Goal: a volume per atom of 15.26 Å³ (within 0.04 Å³) for AlGa3B4P4N4 (P-6m2), to be reached by adjusting the biaxial strain in the (0001) plane. All runs used PBE+D3(BJ) in VASP 6.6.1. Runs were possible only at 0, +1, +2 and +3 %.

The series began at 0 %, with a result of 14.67 Å³.

So far the result was too low. It is known that stretching a crystal usually gives it more volume. On that basis +1 % was chosen next. It gave 14.96 Å³.

A linear estimate placed the target at about +2.0 %. The run was made at +2 % instead, as the nearest possible setting, and gave 15.25 Å³.

This result was close enough to the target of 15.26 Å³, within the tolerance, and the search was finished.